Tuning the lattice parameter b of Nb4AsP3 (Cm) by share of Nb replaced by Ta

The aim was to find the share of Nb replaced by Ta at which the lattice parameter b of Nb4AsP3 (Cm) reached 3.3560 Å, within 0.0002 Å. This was done with PBE calculations in CP2K 2026.2. Runs could be performed only at 0, 25, 50, 75 and 100 %.

At 100 %, the first run gave 3.3498 Å.

Since the first run was at the limit of the range and gave too low a value, every remaining candidate lay on one side of it. The following run used 75 % and returned 3.3560 Å.

The search was therefore finished, having reached 3.3560 Å within the tolerance.